### Tuning the minimum direct gap of Ta3VO10 (Pm) by biaxial strain in the (100) plane

Target: a minimum direct gap of 1.634 eV for Ta3VO10 (Pm), within 0.010 eV. The setting varied is biaxial strain in the (100) plane, and the minimum direct gap is calculated with PBEsol using the unnamed plane-wave code. Only the following settings can be checked: -1.5, -0.75, 0, +0.75 and +1.5 %.

First, at +0.75 %: 1.575 eV.

A second point is needed to find the direction, as the value is too low. At 0 % it is 1.638 eV. This lies within tolerance of the target of 1.634 eV, and the search ends after two runs.